The question is which of 11 crystals that contain tellurium has a Debye temperature of 142.4 K, within 2.0 K. I calculate the Debye temperature with PET-MAD-S 1.6 in UPET 0.3.1, one candidate at a time.

The mean atomic mass is known for all candidates, as listed below.

| candidate | structure | mean atomic mass (u) |
|---|---|---|
| Mg4Te2SeS | Cm | 58 |
| ZnHg2Te2Se | Imm2 | 133 |
| NaAsTeSe | R3m | 76 |
| Ag3SbTe4 | C2/m | 119 |
| HgZnTe2 | R3m | 130 |
| PdTe2 | Pa-3 | 121 |
| Cd2Hg6Te6SeS | R3m | 144 |
| CaAlInTe2S2 | C2 | 72 |
| ZnSn2Te3 | P-3m1 | 114 |
| Hg2Sn2Te3Se | C2/m | 138 |
| Cs2TiAg2Te4 | P4_2/mcm | 116 |

The choice follows a trend from earlier results for crystals that contain tellurium: a higher mean atomic mass mostly comes with a lower Debye temperature. The first candidate is NaAsTeSe, with a Debye temperature of 187.9 K. That is too high, so I take a crystal with a higher mean atomic mass next: Ag3SbTe4, whose mean atomic mass is 119 u. It gives 143.5 K. That is within the tolerance, so this is the crystal the search was for.